## A crystal with the wanted density among crystals of space group Pmmm that contain boron

We go through 8 crystals of space group Pmmm that contain boron one at a time, computing the density with PBEsol in the unnamed plane-wave code, until one lands within 0.200 g/cm³ of 5.560 g/cm³. The mean atomic mass is already known for every candidate:

| candidate | mean atomic mass (u) |
|---|---|
| VWB4 | 46.34 |
| WMoB8 | 36.63 |
| VMnB4 | 24.85 |
| NbMnB4 | 31.85 |
| MgAl3B8 | 15.98 |
| MnCrB4 | 25.03 |
| TaMnB4 | 46.52 |
| MnMoB4 | 32.35 |

For crystals of space group Pmmm that contain boron, earlier results link a higher mean atomic mass to a higher density in most cases. That guides which candidate comes next.

We start with MgAl3B8 and get 3.088 g/cm³.

We need a higher value and turn to MnMoB4, with a higher mean atomic mass of 32.35 u. It returns 6.640 g/cm³.

A straight line through the last two results puts the target at a mean atomic mass of about 27.37 u. Of the candidates left, MnCrB4 comes nearest (25.03 u) and gives 5.658 g/cm³.

This is the crystal we want, and the search ends.